For Na3SbS4 (I-43m), the lattice parameter a depends on pressure. The aim is a value of 7.1134 Å, within 0.0080 Å. The calculations are done with PET-MAD-S 1.6 in UPET 0.3.1. The settings at which a calculation may be performed are restricted to 0, 0.5, 1 and 2 GPa.

Start at 0 GPa. The result is 7.1555 Å. So far the result was too high. It is known that pressure usually shortens the lattice parameters. That pointed to 0.5 GPa as the next setting. The run gave 7.1160 Å. This result is within the tolerance. In total the search used two runs.